The aim is to identify which of 11 crystals with the zinc-blende structure has a band gap of 0.760 eV, to within 0.050 eV. The band gap is calculated with revPBE in GPAW 26.7.0, one candidate at a time. Previous calculations have established the volume per atom of each candidate. The table below presents these values.

```
candidate  volume per atom (Å³)
InSb                      37.03
GaBi                      34.29
AlSb                      30.61
SiC                       10.68
SiGe                      22.44
GaSb                      30.65
BSb                       18.50
CdSe                      30.45
TaGe                      25.54
CdS                       26.63
SnC                       16.64
```

As earlier results for crystals with the zinc-blende structure show, those with a larger volume per atom mostly have a smaller band gap, and this relationship informs the order in which candidates are examined. For SiC, the first crystal considered, the band gap comes out as 1.386 eV. This value is too high, so a crystal with a larger volume per atom is considered next: BSb, whose volume per atom is 18.50 Å³. It gives 0.789 eV. With this result, the crystal sought has been found, the target of 0.760 eV having been met after two runs.